Here is our question. Which of 10 crystals of space group Pm-3m that contain arsenic has a bulk modulus of 32.6 GPa, within 0.7 GPa? We calculate the bulk modulus for one candidate at a time, using PBE in VASP 6.6.1.

For each candidate, the volume per atom has been calculated before. These values are collected below.

| candidate | volume per atom (Å³) |
|---|---|
| La4AsN3 | 21.8 |
| Ca3GeAs | 33.3 |
| Sn4As3P | 23.9 |
| La4As3N | 27.3 |
| La4SbAs3 | 31.1 |
| Ca3AsN | 21.7 |
| Ga3AlAs4 | 19.4 |
| GaAl3As4 | 18.9 |
| ScSn3As4 | 23.7 |
| Sn4AsP3 | 22.6 |

We can use earlier results for crystals of space group Pm-3m that contain arsenic. In these, a larger volume per atom usually comes with a lower bulk modulus. So the volume per atom helps us choose.

Our first choice is Sn4As3P. For it we obtain 66.0 GPa. The target is lower than this. We move to a crystal with a larger volume per atom. That is Ca3GeAs, at 33.3 Å³. The result is 32.3 GPa. This crystal fits. The search is over.